# Finding a crystal with a chosen maximum zone-centre phonon frequency without LO shift among crystals of space group P6_3/mcm

Among 8 crystals of space group P6_3/mcm, we search for one with a maximum zone-centre phonon frequency without LO shift of 202.3 cm⁻¹ within 5.0 cm⁻¹, calculating each candidate separately with r2SCAN in the unnamed plane-wave code. Earlier calculations provide the mean nearest-neighbour distance of each candidate, as listed below.

| candidate | mean nearest-neighbour distance (Å) |
|---|---|
| La5Pb3C | 3.072 |
| La5Pb3Cl | 3.250 |
| La5Pb3Br | 3.298 |
| La5In3 | 3.345 |
| La5Pb3 | 3.330 |
| La5Sb3 | 3.259 |
| La5Sn3 | 3.306 |
| Ba3P | 3.142 |

Earlier results for crystals of space group P6_3/mcm show that those with a larger mean nearest-neighbour distance mostly have a lower maximum zone-centre phonon frequency without LO shift. This was used to guide the choice of the next candidate. Starting with La5Pb3Br, the calculated maximum zone-centre phonon frequency without LO shift is 161.0 cm⁻¹. Because this is too low, we move to a smaller mean nearest-neighbour distance and calculate La5Sb3, whose mean nearest-neighbour distance is 3.259 Å. This gives 144.8 cm⁻¹. La5Sb3 moves the result away from the target instead of closer, so other factors besides the mean nearest-neighbour distance matter. The search goes on. Since the value is too low, the next candidate is La5Pb3Cl, with a smaller mean nearest-neighbour distance of 3.250 Å. Its result is 200.9 cm⁻¹. This crystal meets the target within the tolerance, which ended the search after three runs.